Among 8 crystals of space group Pa-3, we are looking for one with a band gap of 1.0 eV, within 0.2 eV. We compute the band gap for one crystal after another, using r2SCAN in VASP 6.6.1.

Here is the mean atomic mass of each candidate, known before the search starts.

\begin{tabular}{lr}
\hline
candidate & mean atomic mass (u) \\
\hline
PtSb2 & 146.2 \\
FeS2 & 40.0 \\
MgO2 & 18.8 \\
MgSe2 & 60.7 \\
PtAs2 & 115.0 \\
ZnS2 & 43.2 \\
N & 14.0 \\
ZnSe2 & 74.4 \\
\hline
\end{tabular}

We can use a trend from earlier results: among crystals of space group Pa-3, when the mean atomic mass goes up, the band gap mostly goes down. So when the band gap should be smaller, we pick a candidate whose mean atomic mass is higher.

We begin with MgSe2. The calculation gives 2.1 eV. The result exceeds the target, so a higher mean atomic mass is needed. ZnSe2 has 74.4 u and gives 1.2 eV. That matches the target of 1.0 eV, and we can stop after two runs.